Selecting a crystal with a prescribed Debye temperature from crystals of two elements

The task is to identify which of 9 crystals of two elements reaches a Debye temperature of 320 K within 9 K. Calculations with PET-OMat-S in UPET treat one candidate at a time. Earlier calculations give the mean nearest-neighbour distance of each candidate, listed in the following table.

```
candidate            mean nearest-neighbour distance (Å)
GdTl3 (Cu3Au type)                                3.4054
EuB6 (Pm-3m)                                      1.8682
Li2Pt (P6/mmm)                                    2.5027
SnBi (rock salt)                                  3.1774
CaSi2 (P4_332)                                    2.6149
Ge3C (P3m1)                                       2.1438
TaNb3 (Fm-3m)                                     2.8748
Ta8Co (I4/mmm)                                    2.7907
BaAl2 (cubic Laves)                               3.1932
```

For crystals of two elements, earlier results indicate that the mean nearest-neighbour distance and the Debye temperature mostly move in opposite directions: a larger mean nearest-neighbour distance tends to accompany a smaller value of Debye temperature. The choice of candidates follows this.

The search starts with TaNb3, whose Debye temperature comes out as 131 K. Because the result is too low, Ge3C is calculated next. Its mean nearest-neighbour distance of 2.1438 Å is smaller, and it yields 359 K. The result lies above the target. The search therefore moves to Li2Pt, whose mean nearest-neighbour distance is larger at 2.5027 Å, and obtains 265 K. The search ends without a match. According to the results obtained and the rule guiding the search, the wanted crystal should have a mean nearest-neighbour distance between 2.1438 Å and 2.5027 Å, yet no candidate still untried falls in this range. The nearest value, 359 K, belongs to Ge3C.